**Tuning the density of Na3TaNb2O9 (P-3m1) by biaxial strain in the (0001) plane**

Target: a density of 4.988 g/cm³ for Na3TaNb2O9 (P-3m1), within 0.010 g/cm³. Setting: biaxial strain in the (0001) plane. Method: PBE in GPAW. Calculations are available only at 0, +1, +2 and +3 %.

At 0 %, the result is 5.118 g/cm³.

The value so far is too high. Since stretching a crystal usually lowers its density, the next run uses +1 %. It gives 5.064 g/cm³.

A straight line through the last two runs reaches the target at about +2.4 %. The nearest available setting is +2 %. It gives 5.009 g/cm³.

The value moved the right way but not far enough. Going on to +3 % gives 4.955 g/cm³.

Results for +2 % and +3 % enclose the target of 4.988 g/cm³. These settings are neighbours, and both miss the tolerance. The best result is 5.009 g/cm³, for +2 %. Interpolating linearly gives an estimate of about +2.4 %.